From a set of 8 sheets that contain tellurium, a crystal with an ionisation energy of 5.730 eV, allowing a deviation of 0.030 eV, is to be found. Each candidate is calculated individually in VASP 6.6.1 at the rSCAN level. The geometries are those obtained from an earlier relaxation with PBE. Earlier calculations provide the band gap for each candidate. These values are collected below.

| candidate | band gap (eV) |
|---|---|
| PtTeS | 0.67 |
| PtTe2 | 0.90 |
| SbAsTe2Se | 0.44 |
| Bi2Te2Se | 1.12 |
| InSbTe2Se | 0.25 |
| Pt2TeS3 | 1.49 |
| GaSbTe2Se | 0.87 |
| Bi6Te6Se2S | 1.14 |

Among sheets that contain tellurium, earlier results show that the ionisation energy is mostly higher where the band gap is larger. The candidates are chosen with this in mind.

The calculation of GaSbTe2Se is carried out first and gives 5.262 eV. This result is below the target, so a crystal with a larger band gap is taken next: Bi6Te6Se2S, whose band gap is 1.14 eV. It gives 5.751 eV. The search ends here, since this crystal reaches the target of 5.730 eV within the tolerance after two runs.